Searching crystals that contain phosphorus for a wanted band gap

The question here is which of 9 crystals that contain phosphorus reaches a band gap of 0.403 eV, give or take 0.050 eV. We calculated the band gap one candidate at a time, using PBE+D3(BJ) in SIESTA. Earlier calculations give us the mean nearest-neighbour distance of each candidate, listed in the following table.

```json
[
  {"candidate": "SiP2O7", "structure": "P2_1/c", "mean nearest-neighbour distance (Å)": 1.56},
  {"candidate": "GaAlP2", "structure": "R3m", "mean nearest-neighbour distance (Å)": 2.37},
  {"candidate": "In8As3P5", "structure": "Pm", "mean nearest-neighbour distance (Å)": 2.58},
  {"candidate": "KPb2PCl2", "structure": "P-6m2", "mean nearest-neighbour distance (Å)": 3.01},
  {"candidate": "Ga5As4P", "structure": "R3m", "mean nearest-neighbour distance (Å)": 2.44},
  {"candidate": "Al6Sb3As2P", "structure": "P31m", "mean nearest-neighbour distance (Å)": 2.49},
  {"candidate": "GaIn2SbP2", "structure": "P3m1", "mean nearest-neighbour distance (Å)": 2.52},
  {"candidate": "BaLiP", "structure": "P-62m", "mean nearest-neighbour distance (Å)": 3.00},
  {"candidate": "AlBP2", "structure": "P-4m2", "mean nearest-neighbour distance (Å)": 2.12}
]
```

Among crystals that contain phosphorus, earlier results show that a smaller band gap is mostly found where the mean nearest-neighbour distance is larger. This guided our choice.

First we calculated GaIn2SbP2: 0.000 eV. This is too low, so next we tried a crystal with a smaller mean nearest-neighbour distance: GaAlP2, whose mean nearest-neighbour distance is 2.37 Å. It gives 1.566 eV. A linear estimate based on the last two results gives a mean nearest-neighbour distance of about 2.48 Å. Of the remaining crystals, Al6Sb3As2P is closest at 2.49 Å, and its result is 0.384 eV. This matches 0.403 eV within the tolerance, so the search is over.